Screening of crystals that contain zinc for a chosen width of the top valence band

This search covers 10 crystals that contain zinc. It looks for a width of the top valence band of 1.3 eV, within 0.1 eV. Each run is a PBEsol calculation in the unnamed code for a single candidate. Earlier calculations give the shortest interatomic distance for every candidate. The table lists them.

| candidate | shortest distance (Å) |
|---|---|
| Zn2SnO4 (spinel) | 1.98 |
| ZnS (wurtzite) | 2.32 |
| ZnS (P4_2/mnm) | 2.29 |
| InGaZnO4 (R3m) | 1.91 |
| ZnCu2GeS4 (I-4) | 2.26 |
| KZnF3 (cubic perovskite) | 2.03 |
| ZnS (zinc blende) | 2.32 |
| ZnGeP2 (chalcopyrite) | 2.33 |
| TiZnO3 (R-3) | 1.87 |
| BaZnBO3F (P-6) | 1.38 |

Earlier results for crystals that contain zinc show a trend. Those with a larger shortest interatomic distance mostly have a larger width of the top valence band. This guides the choice of candidates. ZnS (wurtzite) is calculated first. It gives 2.2 eV. Since the value is too high, Zn2SnO4 follows. Its shortest interatomic distance of 1.98 Å is smaller. The calculation gives 0.3 eV. Linear estimate: shortest interatomic distance of about 2.16 Å. Nearest remaining candidate: ZnCu2GeS4, at 2.26 Å. Result: 1.0 eV. Since the value is too low, ZnS (P4_2/mnm) follows. Its shortest interatomic distance of 2.29 Å is larger. The calculation gives 1.5 eV. Outcome: no crystal found. Range expected for the shortest interatomic distance: 2.26 Å to 2.29 Å. This range follows from the results so far and the search rule. No untried candidate lies within it. Closest result: 1.5 eV, obtained for ZnS (P4_2/mnm). Runs made in total: four runs.